For CaF2 (fluorite), the aim is to locate the share of F replaced by H at which the onset of strong absorption equals 4.636 eV within 0.200 eV. The runs below were done with HSE06 in VASP. For this question the available runs cover 0, 37.5, 50, 87.5 and 100 % only.

A first calculation at 0 % returns 10.174 eV. Too high at the extreme setting, so the next run moves inward. At 50 % the result is 6.567 eV. By a linear estimate from the last two runs, the target should lie near 77 %. Using the closest available setting, 87.5 %, gives 5.098 eV. Taking a straight line through the previous two runs, the target falls at about 99 %, and the closest setting that can be used, 100 %, produces 4.672 eV. This result lies within the tolerance, and the search ends.